# The in-plane stress of V (bcc) as a function of biaxial strain in the (001) plane

At which biaxial strain in the (001) plane does the in-plane stress of V (bcc) reach −1.1 GPa, within 0.2 GPa? I answer this question with calculations using PBE in VASP 6.6.1. Calculations are available only at the following settings: -1, -0.5, +0.5 and +1 %.

A first calculation at +0.5 % yields 1.1 GPa.

The search has so far produced a value that is too high. As more stretching needs more tensile stress, the setting to try next is −0.5 %. Its result is −1.2 GPa.

That is close enough to −1.1 GPa, and the search is complete.

Interpolation between the calculated points places exactly −1.1 GPa at approximately −0.457 %.